### Finding the thickness of a film with (100) faces that gives TiSi (Cmmm) the wanted work function

Using LDA in GPAW 26.7.0, I search for the thickness of a film with (100) faces at which the work function of TiSi (Cmmm) equals 4.106 eV, within 0.004 eV. For the structures themselves I relied on a prior relaxation with PBE. For this question, I am limited to 5.5, 7.3, 9.1 and 10.9 Å.

A run at 5.5 Å comes first, and it yields 4.193 eV. My first run used a setting at the end of the range, and its value came out too high. Only settings on one side remain, so I try 7.3 Å next, which gives 4.147 eV. The direction was right and the step too small. At 9.1 Å, further on, the value is 4.121 eV. Going in the same direction, I try 10.9 Å next, since the last step did not go far enough. It gives 4.107 eV. That meets the tolerance, and the search is complete.